We want the biaxial strain in the (001) plane at which KNaVF6 (F-43m) has an in-plane stress of -2.0 GPa. A deviation of up to 0.2 GPa is acceptable. The calculations use PBEsol in GPAW. Only the settings -2, -1, +1 and +2 % are open to us.

The search starts at +2 %, which gives 1.4 GPa. At this point the value is too high. A known fact helps here: more stretching needs more tensile stress. It points the search toward -1 %. The value for -1 % is -1.0 GPa.

By a linear estimate, the target lies at about -2.2 %. The nearest setting available is -2 %, which yields -2.1 GPa. This meets the target within the tolerance. The search took three runs.